The search runs over 12 films with (001) faces. The target electron affinity is 1.0 eV, within 0.1 eV. One candidate at a time gets an HSE06@PBE calculation in GPAW 26.7.0. The atoms were not relaxed in these runs. That step had been done before, with PBEsol. We start from what earlier calculations give us. That is the band gap of every candidate, listed below.

```
candidate       crystal structure    film  band gap (eV)
ZrS2(001)                  P2_1/c   6.2 Å            2.2
AlH3(001)                    Pnnm   8.6 Å            3.3
GeO2(001)                P4_12_12   7.2 Å            3.8
LiCl(001)               rock salt   7.7 Å            7.0
RuSe2(001)                   Pa-3   5.9 Å            1.2
ZnO(001)                rock salt  12.8 Å            2.6
MgS(001)                rock salt  10.4 Å            4.0
CdS2(001)                    Pa-3   6.3 Å            2.2
HfGeO4(001)                I4_1/a   5.2 Å            5.3
ZrSO(001)                   P2_13   5.7 Å            3.5
Na2CdSnS4(001)              I-42m   9.9 Å            1.3
PtI2(001)                  P2_1/c  10.2 Å            1.2
```

Earlier results for films with (001) faces show a trend. Those with a larger band gap mostly have a smaller electron affinity. We use this to guide the choice.

1. We start with AlH3(001). The result is 3.1 eV.
2. Too high. We move to HfGeO4(001), whose band gap is larger at 5.3 eV. That gives 3.4 eV.
3. That is a step back. HfGeO4(001) moved away from the target, against the trend. So the band gap alone does not decide it. A crystal with a larger band gap was required, since the result was too high. For LiCl(001), with 7.0 eV, the calculation yielded 1.0 eV.

That is close enough to the target. This crystal is the one, and it took three runs to find.